**Screening crystals with the spinel structure for a target Young's modulus**

The task is to identify, among 11 crystals with the spinel structure, one with a Young's modulus of 106.06 GPa within 4.00 GPa. Calculations with PBEsol in the unnamed code are carried out for one candidate at a time. The candidates and their volumes per atom, as known from earlier calculations, are summarised below.

| candidate | volume per atom (Å³) |
|---|---|
| Cr2CdSe4 | 21.726 |
| ZnAl2O4 | 9.458 |
| TiCo2O4 | 10.235 |
| In2CuO4 | 12.641 |
| MgCr2O4 | 10.315 |
| Ni2CuO4 | 9.405 |
| ZnIn2O4 | 12.685 |
| TiFe2O4 | 10.561 |
| Co2NiTe4 | 20.260 |
| MgRh2O4 | 11.070 |
| Mg2TiO4 | 10.506 |

The choice among the candidates draws on earlier results for crystals with the spinel structure, in which those with a larger volume per atom mostly have a lower Young's modulus.

The search started from TiCo2O4, for which the calculated Young's modulus is 144.33 GPa. The result lies above the target. Accordingly, In2CuO4 was selected, whose volume per atom of 12.641 Å³ is larger. Its calculation yielded 107.22 GPa. The result matches the target of 106.06 GPa, so this is the crystal that was looked for.